This entry records a search for the pressure at which Ta2O5 (I4/mmm) attains a band gap of 1.956 eV to within 0.010 eV, using PBE in ABINIT 10.8.3. Calculations for this entry are available only at 0, 2.5, 5 and 10 GPa.

The search begins at 0 GPa, where the result is 1.734 eV.
The opening run sat at the end of the available range and fell short of the target. Only one direction is left to try, so 5 GPa follows, with a result of 1.837 eV.
A linear estimate from the last two results puts the target near 10.8 GPa, so the next run is at 10 GPa, the closest setting available, and gives 1.952 eV.
The value is close enough to the target of 1.956 eV, which ends the search after three runs.